## Screening crystals that contain silicon for a target maximum zone-centre phonon frequency without LO shift

In this section, 13 crystals that contain silicon were searched for one with a maximum zone-centre phonon frequency without LO shift of 476 cm⁻¹ to within 20 cm⁻¹. The runs were made one after another with r2SCAN in VASP. Already known for all candidates was the mean atomic mass, as shown in the following table.

| candidate | structure | mean atomic mass (u) |
|---|---|---|
| SiGeO4 | Cmmm | 27.5 |
| Ca3SiO | Pm-3m | 32.9 |
| TaSi | P6_3/mmc | 104.5 |
| CaSiAs2 | I-42d | 54.5 |
| Ru2SiGe | Heusler | 75.7 |
| AlSiP | R3m | 28.7 |
| VSi2 | Fddd | 35.7 |
| SiC2 | P3m1 | 17.4 |
| Ir2Si | P6_3/mmc | 137.5 |
| CdCuAgSiSe4 | I-4 | 78.5 |
| SiSnC2 | R3m | 42.7 |
| GaSiP | R3m | 42.9 |
| FeNiSi4 | P4/mmm | 37.8 |

Earlier results for crystals that contain silicon had shown that those with a higher mean atomic mass mostly had a lower maximum zone-centre phonon frequency without LO shift, and this guided the choice.

The search began with SiSnC2, which gave 874 cm⁻¹.

The result exceeded the target, and a candidate with a higher mean atomic mass was chosen, TaSi at 104.5 u. This gave 465 cm⁻¹.

This crystal matched the target, and the search was complete after two runs.